The task is to find the biaxial strain in the (010) plane that gives NiPdPt2Si4 (Pm) a volume per atom of 13.78 Å³. The result may differ from the target by 0.01 Å³. Each run uses LDA in VASP. The only settings that can be computed are -1.5, -1, -0.5 and 0 %.

We begin with a run at -1.5 %. This gives 13.69 Å³. At this point the value is too low. The relevant fact is that stretching a crystal usually gives it more volume. This points to -0.5 % as the next setting. The run gives 13.82 Å³.

By a linear estimate, the target lies at about -0.81 %. We take the nearest available setting, -1 %. The result is 13.76 Å³. Settings -1 % and -0.5 % sit next to each other in the range. Their results bracket the target of 13.78 Å³. Yet both are outside the tolerance. We report -1 % as the closest, with 13.76 Å³. A linear estimate between them gives about -0.83 %.